For Zn13Fe (C2/m), the goal is a mean nearest-neighbour distance of 2.5472 Å, with a tolerance of 0.0002 Å. The setting to vary is the biaxial strain in the (001) plane, and each run is a CHGNet 0.3.0 calculation in the chgnet package. The available runs cover 0, +0.5, +1 and +1.5 % and nothing in between.

A first run at 0 % returns 2.5547 Å. The search began at one boundary of the settings, where the value proved too high. Moving to the only side left, it tries +1 % and finds 2.5472 Å. The value meets the target of 2.5472 Å within the tolerance. The search is complete after two runs.